Selection of a crystal from films that contain indium by its electron affinity

An electron affinity of 4.61 eV, with a tolerance of 0.07 eV, is to be found among 10 films that contain indium. Each candidate is calculated separately with PBE in Quantum ESPRESSO 7.5. From earlier calculations, mean nearest-neighbour distance is available for every candidate and is given in the table below.

| candidate | crystal structure | film | mean nearest-neighbour distance (Å) |
|---|---|---|---|
| InAs(10-10) | wurtzite | 3.8 Å | 2.6416 |
| AlInSe3(10-10) | R32 | 5.9 Å | 2.4304 |
| GaInP2(11-20) | P3m1 | 6.1 Å | 2.4077 |
| KIn2AgSe2(11-20) | P-3m1 | 8.1 Å | 2.7872 |
| GaInO3(0001) | R-3 | 19.1 Å | 2.0087 |
| CsInI2(10-10) | P-3m1 | 4.5 Å | 3.5045 |
| AlIn4P5(11-20) | R3m | 4.1 Å | 2.4538 |
| ScIn3O6(0001) | – | 10 Å, Sc at the surface | 2.0938 |
| Sc4InN5(001) | I4/m | 6.8 Å | 2.2087 |
| Sc2InN3(10-10) | – | 11 Å, N at the surface | 2.1355 |

Previous results on films that contain indium were used as a guide. For these, a larger mean nearest-neighbour distance has mostly been accompanied by a smaller electron affinity.

1. The search begins with Sc2InN3(10-10). Its electron affinity comes out as 3.42 eV.
2. This is too low, so a crystal with a smaller mean nearest-neighbour distance is taken next: GaInO3(0001), with a mean nearest-neighbour distance of 2.0087 Å. It gives 4.57 eV.

The search therefore stops here, since this is the crystal that was sought.